The target is a mean nearest-neighbour distance of 2.6403 Å for Cd2AsCl (P3m1), with a tolerance of 0.0020 Å. The setting varied is biaxial strain in the (0001) plane. Each run is a PBE calculation in CP2K. Runs are available only at -2.4, -1.2, 0, +1.2 and +2.4 %.

At +1.2 %, the first result is 2.6745 Å. The value so far is too high. It is known that stretching a crystal usually moves its atoms apart. The next setting is therefore 0 %. It gives 2.6628 Å.

The last two points, joined by a straight line, meet the target at about -2.3 %. The closest setting on offer is -2.4 %. There the value is 2.6390 Å. This lies close enough to the target of 2.6403 Å. The search stops after three runs.

All runs described above are listed below in the order they were made.

| strain (%) | mean nearest-neighbour distance (Å) |
|---|---|
| 1.2 | 2.6745 |
| 0 | 2.6628 |
| -2.4 | 2.6390 |